At which strain along [110] under uniaxial stress does the volume per atom of Al2RhRu (P4/mmm) come to 13.58 Å³, within 0.01 Å³? Calculations with PBE in the unnamed code are used to answer this. Calculations are available only at the following settings: -2, -1, 0, +1 and +2 %.

Starting at 0 %, the result is 13.51 Å³. The next run uses +1 % and gives 13.58 Å³. This choice follows from the value so far being too low, since stretching a crystal usually gives it more volume. This value is acceptable, being within the tolerance, and the search concludes with two runs in all.